Crystals of four elements screened by band gap

The aim is to find, among 10 crystals of four elements, one with a band gap of 3.1 eV, within 0.2 eV. Candidates are calculated one after another with MS2 in GPAW 26.7.0. The structures were relaxed with a different method, r2SCAN, before these calculations.

The known mean atomic masses of the candidates are listed below.

```
candidate,mean atomic mass (u)
AlBSbAs (R3m),58.6
SiGe2SnO8 (P-1),35.0
BaAl2SnO6 (P4/mmm),40.6
ZrTiSn2S8 (C2/m),52.7
AlInAsN (P3m1),57.7
Mg2TiGeO6 (Cc),26.5
BaHfAl2O6 (P4/mmm),46.6
Mg2SiGeO6 (Cc),24.5
YScTa2O8 (P2),52.0
Cs2Pd2PtSe4 (Fmmm),110.0
```

For crystals of four elements, earlier results show that the band gap is mostly smaller where the mean atomic mass is higher. This helps in choosing which candidate to try.

The first candidate is Mg2SiGeO6. Its band gap comes out as 4.1 eV. The result is above the target. A crystal with a higher mean atomic mass is next, BaAl2SnO6 at 40.6 u, and it gives 0.0 eV. The last two results, on a straight line, point to a mean atomic mass of about 28.4 u. Among those left, Mg2TiGeO6 is closest with 26.5 u. Its result is 4.0 eV. A straight line through the last two results puts the target at a mean atomic mass of about 29.7 u. Of the remaining candidates, SiGe2SnO8 comes nearest, with 35.0 u, and gives 2.3 eV. The search ends without a match. Based on the results so far and the rule that guided the search, the wanted crystal should have a mean atomic mass between 26.5 u and 35.0 u. None of the untried candidates falls in that range. The closest result was that of SiGe2SnO8, at 2.3 eV.